## Finding a crystal with a given electron affinity among films that contain indium

Which of 8 films that contain indium has an electron affinity of 4.92 eV, within 0.03 eV? To answer this, the electron affinity of one candidate after another is calculated with PBEsol in GPAW 26.7.0.

Earlier calculations provide the band gap for every candidate. These values are collected in the following table.

```
candidate        crystal structure    film  band gap (eV)
InBAs2(11-20)                 P3m1   7.5 Å          0.414
In2SbAs(11-20)                 R3m   4.5 Å          1.260
InTe(010)                     C2/m   4.5 Å          0.756
Al3InBi3As(010)                 Cm   8.9 Å          0.611
GaInN2(11-20)                 P3m1  10.1 Å          0.793
GaIn2AsP2(010)                Imm2   8.2 Å          1.003
AlGaInSb3(100)                Imm2   8.9 Å          0.624
AlInAsP(010)                    Pm   6.1 Å          0.385
```

Previous work on films that contain indium indicates that a larger band gap usually accompanies a smaller electron affinity. This relation helps decide which candidate to try next.

1. The first calculation, for InTe(010), yields an electron affinity of 4.38 eV.
2. The value is below the target. The next candidate therefore has a smaller band gap: AlInAsP(010), at 0.385 eV, gives 4.92 eV.

This crystal meets the requirement, and the search is complete after two runs.